The task is to find the share of Te replaced by Se that gives Te (P3_121) a maximum zone-centre vibration frequency of 168.8 cm⁻¹, to within 4.0 cm⁻¹. The runs use PBE+D3(BJ) in VASP. Calculations are available only at the following settings: 0, 33.3, 50, 91.7 and 100 %.

A first calculation at 100 % yields 223.7 cm⁻¹. Starting at an extreme setting gave a value above the target. The remaining candidates therefore all lie on one side, and 91.7 % is tried next. The result is 218.5 cm⁻¹. The last two runs, joined by a straight line, point to about 12.4 %. The run at 0 %, the nearest setting, gives 139.7 cm⁻¹. From the last two runs, a linear estimate gives about 33.9 %. The closest available setting, 33.3 %, yields 168.2 cm⁻¹. The result is close enough to the target of 168.8 cm⁻¹, and the search stops here.

The table below lists every run described above, in the order in which it was made.

| share replaced (%) | max. vibration at Γ (cm⁻¹) |
|---|---|
| 100 | 223.7 |
| 91.7 | 218.5 |
| 0 | 139.7 |
| 33.3 | 168.2 |